# Adjusting the band gap of Sc2TeSe2 (single layer) by varying the biaxial strain in its plane

The question here is which biaxial strain in its plane gives Sc2TeSe2 (single layer) a band gap of 0.55 eV, to within 0.02 eV. Calculations with PBE, run in CP2K, are used to answer it. We can perform runs at -1.5, -0.75, 0, +0.75 and +1.5 %, but at no other settings.

Run 1 is made at 0 %. It gives 0.62 eV. The value is too high so far. To learn how it responds, the next run is at -1.5 %, giving 0.45 eV. Assuming a straight-line dependence through the last two runs, the target would be met at about -0.62 %. At -0.75 %, the nearest available setting, the result is 0.54 eV. The deviation from the target is now within the tolerance. The search therefore ends after three runs.

All runs of this procedure are summarised in the following table, in chronological order.

| strain (%) | band gap (eV) |
|---|---|
| 0 | 0.62 |
| -1.5 | 0.45 |
| -0.75 | 0.54 |